This entry records a search for the biaxial strain in the (110) plane that brings the Fermi velocity of NiSi2 (fluorite) to 6.583 ×10⁵ m/s, with a tolerance of 0.010 ×10⁵ m/s. Each run uses PBEsol in VASP. The settings open to calculation are limited to 0, +0.75, +1.5 and +2.25 %.

At 0 %, the first calculation gives 6.629 ×10⁵ m/s.

With the first result too high at an end of the range, only one side of the settings was left to try. Setting +0.75 % came next and yielded 6.604 ×10⁵ m/s.

A straight line through the last two runs reaches the target at about +1.38 %. The nearest available setting is +1.5 %, which gives 6.546 ×10⁵ m/s.

Neither +0.75 % nor +1.5 % gives a result within the tolerance, although the target, 6.583 ×10⁵ m/s, lies between them. The closer of the pair is +0.75 %, at 6.604 ×10⁵ m/s. Interpolating linearly between them gives an estimate of about +1.02 %.